The aim is a lattice parameter a of 3.554 Å (tolerance 0.001 Å) for Hf3WO8 (P-4m2), to be reached by adjusting the share of Hf replaced by Zr. All runs are carried out with VASP at the PBEsol level. Calculations are available only at the settings 0, 33.3, 66.7 and 100 %.

A first calculation is made at 100 %, with the result 3.570 Å.

At the outermost setting used in the first run, the value came out too high, which leaves only the settings on one side. Of these, 66.7 % is taken next and gives 3.562 Å.

On a straight line through the last two results the target lies near 33 %. This is approximated by 33.3 %, which gives 3.554 Å.

With this result inside the tolerance, the search is complete after three runs.